For Al2GaInN4 (P3m1), the biaxial strain in the (11-20) plane giving a band gap of 0.67 eV, within 0.01 eV, was sought. The runs used PBEsol in Quantum ESPRESSO 7.5. Runs were available for -1, 0, +1 and +2 %, and only for these.

At 0 %, the starting point, the result was 0.89 eV. A second run was made at −1 %, because the value was too high and one run did not show the direction. This run gave 0.90 eV. Since the last change went in the wrong direction, the search turned to +1 %. The result was 0.78 eV. The straight line through the last two points crossed the target at about +2.8 %. At +2 %, the nearest setting, the result was 0.66 eV. With this the target of 0.67 eV was met within the tolerance, and the search stopped.